### Volume per atom of Cu2ZnSnSe4 (I-42m) as a function of biaxial strain in the (100) plane

For Cu2ZnSnSe4 (I-42m), the biaxial strain in the (100) plane is sought at which the volume per atom equals 23.362 Å³, within 0.020 Å³. Calculations with PBE+D3, carried out in CP2K, provide the answer. Only the settings -1.5, -0.75, 0, +0.75 and +1.5 % are accessible to calculation.

A first calculation at +0.75 % yields 23.479 Å³. At this stage the result is too high. It is known that stretching a crystal usually gives it more volume, and the search therefore moves to −0.75 %, where the value is 23.241 Å³.

A straight line through the last two runs reaches the target at about +0.01 %. The nearest available setting is 0 %, which gives 23.365 Å³. The result is thus close enough to the target, and the search is complete after three runs.